**Search over share of Sc replaced by La for a chosen longitudinal speed of sound of ScAs (rock salt)**

For ScAs (rock salt), the share of Sc replaced by La is varied until the longitudinal speed of sound reaches 5.5 km/s within 0.1 km/s. Each run is a PET-OMAD-S calculation in UPET. At present, the runs are limited to 0, 25, 50 and 100 %.

The first run, at 25 %, gives 4.6 km/s.
The value is below the target. With only one run, the direction is not yet known, so 100 % is tried next and gives 4.1 km/s.
That step moved away from the target. Going to the other side, the run at 0 % gives 5.6 km/s.
This is within the tolerance, so the search ends here.